## Finding the thickness of a film with (11-20) faces that gives LiBC (P6_3/mmc) a chosen minimum direct gap

We want to find the thickness of a film with (11-20) faces at which LiBC (P6_3/mmc) has a minimum direct gap of 1.24 eV, give or take 0.03 eV. To do so, we run calculations with PBE in Quantum ESPRESSO. It helps to keep in mind that the calculations cover just 4.1, 5.5, 6.9 and 8.2 Å, and nothing beyond these settings.

The first run, at 4.1 Å, gives 0.54 eV. The first run already used a setting at one end of the available range, and its result came out too low. That leaves only settings on one side to try, so the next run uses 6.9 Å. It gives 1.08 eV. Continuing in the same direction, to 8.2 Å, gives 1.24 eV, since the previous step had not gone far enough. That result lies within the tolerance, and the search ends here, after three runs.

For reference, all the runs mentioned so far are collected here in the order they were made.

```
thickness (Å)  minimum direct gap (eV)
4.1                               0.54
6.9                               1.08
8.2                               1.24
```